# Search over biaxial strain in the (0001) plane for a target band gap in ScAuO2 (P6_3/mmc)

The question here is at which biaxial strain in the (0001) plane the band gap of ScAuO2 (P6_3/mmc) reaches 1.84 eV, within 0.02 eV. We answer it with calculations using AM05 in SIESTA. The atomic positions and cell shapes were taken from a prior relaxation with PBEsol. Calculations are available only at the following settings: -1, -0.5, 0, +0.5 and +1 %.

The search begins with a run at −0.5 %. The result is 1.79 eV. That is too low, and one run alone does not show which way to go, so a second run is made at +0.5 %. It gives 1.94 eV.

From a linear estimate based on the last two runs, the target should lie at about −0.17 %. Running at 0 %, the closest available setting, gives 1.87 eV. The search ends without a match. Between −0.5 % and 0 % the result crosses 1.84 eV, yet both miss the tolerance. 0 % comes closest, giving 1.87 eV. By linear interpolation, the target would be reached near −0.19 %.